Which of 14 crystals that contain aluminium has a formation energy of -3.2185 eV/atom, to within 0.0900 eV/atom? We calculate the formation energy with LDA in GPAW, one candidate at a time. Earlier calculations have already provided the volume per atom for all candidates. They are collected in the following table.

```
candidate    structure  volume per atom (Å³)
TiAl5             R-3c                15.600
Al4AsP3           Pmm2                20.634
YAl2       cubic Laves                19.288
Al2SbP           P-4m2                23.913
ScAlGa2N4        P-42m                11.730
NbAlO4            P2/c                 9.723
Ta2AlC3           Cmcm                10.321
NbAlRu2         P4/mmm                14.044
Al3NiIrRu         P4mm                12.502
NbAl6Co           C2/m                14.301
TiAlBi2O6         I4/m                11.081
AlBBiAs           P3m1                19.712
Al2Pt           I4/mmm                14.657
Al6Ag              R-3                15.936
```

A useful guide comes from earlier results for crystals that contain aluminium. Those with a larger volume per atom mostly have a higher formation energy, so we pick candidates with this in mind.

1. We begin with Al6Ag, for which the calculation gives -0.0117 eV/atom.
2. Since we are above the target, we choose a crystal with a smaller volume per atom. NbAlO4, at 9.723 Å³, gives -3.2266 eV/atom.

That is close enough to the target of -3.2185 eV/atom, so this crystal is our answer.